Among 13 crystals of space group P-3m1, which one has a volume per atom of 41.16 Å³, within 0.70 Å³? PBE calculations in VASP are run for one candidate at a time.

The mean atomic mass is known for all candidates and is given here.

```
candidate	mean atomic mass (u)
SrCd2P2	74.88
Hf2TaC2N	95.99
HfMnIn2Si2	86.54
NbMo5N6	54.72
Cs2MnNiI6	114.09
NiAgSn2	101.00
Zr2HfS6	61.48
MnMoP2	53.21
HfTiO4	48.39
ZrHfTaO6	60.74
ZnCd2Te3	112.17
LiNbO2	32.96
MgPb2SeS2	96.97
```

Earlier results for crystals of space group P-3m1 show that a higher mean atomic mass mostly goes with a larger volume per atom. This guides the choice. The first candidate is HfTiO4. Its volume per atom is 27.40 Å³. This is too low. The next candidate is HfMnIn2Si2, whose mean atomic mass is higher, at 86.54 u. It gives 18.53 Å³. HfMnIn2Si2 goes against the rule of thumb. Its result is further from the target. The mean atomic mass alone does not decide. The search continues. Being too low, the result leads to Cs2MnNiI6, a candidate with a higher mean atomic mass of 114.09 u. Its calculation gives 40.85 Å³. This is the one that was looked for, with the target of 41.16 Å³ met.